In this part we want to find the biaxial strain in the (001) plane at which the in-plane stress of Si5Sn (P2_1/m) reaches 1.370 GPa, within 0.300 GPa. To answer this we ran calculations with GFN1-xTB in tblite. Our choice was restricted to the settings we could actually run, which were -2, -1, +1 and +2 %.

The first run, at -1 %, gives -1.498 GPa. Our current value is too low. From physics we expect that more stretching needs more tensile stress. Following that, we chose +1 %, and it gave 1.462 GPa. This is close enough to 1.370 GPa, and we are done after two runs. If we interpolate between our runs, the value would be exactly 1.370 GPa at roughly +0.94 %.